At which pressure does the mean nearest-neighbour distance of InSb (zinc blende) equal 2.751 Å, within 0.006 Å? Calculations with PBEsol in Quantum ESPRESSO settle it. Only 0, 2, 4, 6 and 8 GPa can be used. Other settings are not available for runs.

First run: at 0 GPa, the value is 2.820 Å. The value so far is too high. It is known that pressure usually brings the atoms closer together. The next setting is therefore 2 GPa. It gives 2.781 Å.

A straight line through the last two runs reaches the target at about 3.5 GPa. The nearest available setting is 4 GPa. It gives 2.748 Å. The result meets the target of 2.751 Å within the tolerance. The search stops after three runs.